**Search over pressure for a target lattice parameter b in LiV4BiO12 (P-1)**

Calculations with LAK in VASP were used to determine at which pressure the lattice parameter b of LiV4BiO12 (P-1) comes to 6.7202 Å, within 0.0200 Å. Runs are available at 0, 2.5, 5, 7.5 and 10 GPa and at no other settings, which means the setting in question can only be one of these.

A first calculation at 10 GPa yields 6.6392 Å. It is known that pressure usually shortens the lattice parameters. With the current value too low, this pointed the search toward 5 GPa, and the run there gave 6.7959 Å. A straight line through the last two runs reaches the target at about 7.4 GPa, so the nearest available setting, 7.5 GPa, is taken next and gives 6.7207 Å. That is close enough to 6.7202 Å to fall within the tolerance, and no further runs were needed.